Target band gap: a search among crystals of space group C222 that contain oxygen

Which of these 11 crystals of space group C222 that contain oxygen has a band gap of 6.795 eV, to within 0.090 eV? We find out by calculating candidates one after another with PBE0 in the unnamed code. Structural relaxation was done separately and earlier, with PBEsol.

The mean atomic mass of each candidate is already known and is listed below.

```
candidate,mean atomic mass (u)
LaScTa2O8,56.1
Ge2CO6,28.1
TiGe2O6,32.1
Si4GeSnO12,27.5
Si2SnO6,30.1
Ge2SnO6,40.0
TiSi2O6,22.2
Zr2HfTiO8,44.7
ZrSi2O6,27.0
Si2GeO6,25.0
HfSi2O6,36.7
```

Within crystals of space group C222 that contain oxygen, the band gap is mostly smaller when the mean atomic mass is higher, based on earlier results. We lean on that here.

First up is Zr2HfTiO8, with a band gap of 5.395 eV.

Too low. Next is Si2SnO6, whose mean atomic mass is lower at 30.1 u, and it gives 5.892 eV.

That is too low, so we move to a crystal with a lower mean atomic mass: TiSi2O6, at 22.2 u. It gives 6.806 eV.

That matches the target of 6.795 eV, and the search ends with this crystal.